Finding the pressure that gives ScAlO3 (R3c) a wanted lattice parameter c

The aim is to find the pressure at which ScAlO3 (R3c) has a lattice parameter c of 13.475 Å, to within 0.010 Å. Runs are made with rigid-ion Morse in LAMMPS. Only the following settings can be run: 0, 2.5, 5 and 7.5 GPa.

At 0 GPa the result is 13.620 Å. The value so far is too high. Since pressure usually shortens the lattice parameters, the next setting should lie on the side that corrects this, so the next run uses 2.5 GPa. It gives 13.544 Å. From the last two results, a straight line meets the target at roughly 4.8 GPa. The run at 5 GPa, the closest available, gives 13.471 Å. That is close enough to the target 13.475 Å, and the search ends after three runs.